The aim is to locate the pressure for which the change in volume per atom of HfTi3O8 (C222) comes to -2.200 % within 0.300 %, using PBEsol in Quantum ESPRESSO 7.5. Keep in mind that the available settings are limited to 4, 8, 12 and 16 GPa.

A first calculation at 16 GPa comes out at -7.629 %. The first run used the setting at the very end of the range, and its result was too low, so the search continued with the settings on the only side left, beginning with 8 GPa. It gave -4.020 %. A linear estimate from the last two results points to roughly 4.0 GPa. Running at 4 GPa, the nearest setting to that, gives -2.074 %. That is within the tolerance of the target, so the search stops here.